Density of Ba2LaCu3O7 (Pmmm) as a function of biaxial strain in the (001) plane

The question is this. At what biaxial strain in the (001) plane does the density of Ba2LaCu3O7 (Pmmm) reach 6.844 g/cm³, within 0.010 g/cm³? We answer it with PBEsol calculations in VASP. Bear in mind that the runs are limited to -1.6, -0.8, 0, +0.8 and +1.6 %.

The first run is at 0 %. It gives 6.787 g/cm³.

The result so far is too low. Physics gives a guide here: stretching a crystal usually lowers its density. Following it, we choose -1.6 % and obtain 6.915 g/cm³.

Fit a straight line to the last two points. It meets the target at about -0.71 %. So the next run is at -0.8 %, the nearest setting, and gives 6.851 g/cm³.

That is close enough to 6.844 g/cm³. The search stops after three runs.